The question here is which of 14 crystals that contain potassium has a formation energy of −2.4279 eV/atom, within 0.0900 eV/atom. We calculate the formation energy one candidate at a time with PBEsol in VASP. We start from what earlier calculations tell us about the volume per atom of each candidate:

| candidate | volume per atom (Å³) |
|---|---|
| KSrSiO3F (P-6m2) | 18.064 |
| KMgAs (P6_3mc) | 32.371 |
| K2WCl6 (Fm-3m) | 25.212 |
| KVAgF6 (F-43m) | 16.608 |
| KScTe2 (R-3m) | 31.396 |
| K2SnCl6 (P2_1/c) | 28.078 |
| KAlAgF5 (Pmmm) | 14.919 |
| KIn3Sb2Te2 (P-4m2) | 38.941 |
| KAgSb2S4 (C2) | 25.978 |
| K2PdH4 (I4/mmm) | 18.110 |
| K2SnF4 (I4/mmm) | 20.780 |
| KCd2BO3F2 (R32) | 19.702 |
| KHf2InO6 (P4/mmm) | 13.354 |
| K2TeI3Br3 (R3m) | 38.470 |

To choose the next candidate, we lean on earlier results for crystals that contain potassium, which show that those with a larger volume per atom mostly have a higher formation energy. Our first choice is KIn3Sb2Te2, and we get −0.3003 eV/atom. The result exceeds the target, so a smaller volume per atom is needed. K2SnF4 has 20.780 Å³ and gives −2.4690 eV/atom. So this crystal is the one we wanted, and we are done.